For CoIrSiGe (P2_1), the strain along [100] under uniaxial stress was sought at which the density equalled 10.983 g/cm³ to within 0.005 g/cm³. All runs used PET-OMat-S in UPET 0.3.1. No runs could be made outside the settings -1.5, -0.75, 0, +0.75 and +1.5 %.

The starting point was -1.5 %. The result was 11.006 g/cm³. Because stretching a crystal usually lowers its density, and because the value so far was too high, the search continued with 0 %. This run gave 10.956 g/cm³. A straight-line estimate through the last two results gave roughly -0.81 %. Rounded to the nearest available setting, -0.75 %, this yielded 10.983 g/cm³. The result met the target of 10.983 g/cm³ within the tolerance, so no further runs were made.

All runs from the steps above were collected in the table below, earliest first.

| strain (%) | density (g/cm³) |
|---|---|
| -1.5 | 11.006 |
| 0 | 10.956 |
| -0.75 | 10.983 |